### How I picked one of the crystals that contain silicon for its density

The question is which of 12 crystals that contain silicon has a density of 5.690 g/cm³, within 0.200 g/cm³. I calculated the density one candidate at a time with PBE in VASP 6.6.1.

I started from the mean atomic mass, which is known for all candidates:

```
candidate    structure  mean atomic mass (u)
NbSi2C3         Cmc2_1                 30.85
CrMoSiGe          P2_1                 62.17
Pt3IrSi4          I4mm                111.22
TbRhSi3           I4mm                 69.22
Ni3IrSi2Ge2       I4mm                 71.22
SiO2               I-4                 20.03
CaGaSi3           Fmm2                 38.81
Si2Ge2SN4O          Cm                 30.55
TiSi4SnC4         P3m1                 32.70
CoNi5Ir2Si8         Pm                 60.09
ScTaAl2Si2          C2                 56.01
SiSn2             Imm2                 88.50
```

For crystals that contain silicon, earlier results show that those with a higher mean atomic mass mostly have a higher density, so I used that to guide the choice.

1. The first run, on SiO2, gives 2.007 g/cm³.
2. That is too low. The next candidate has a higher mean atomic mass. It is ScTaAl2Si2, at 56.01 u, and it gives 5.612 g/cm³.

This is the one, and the search ends here.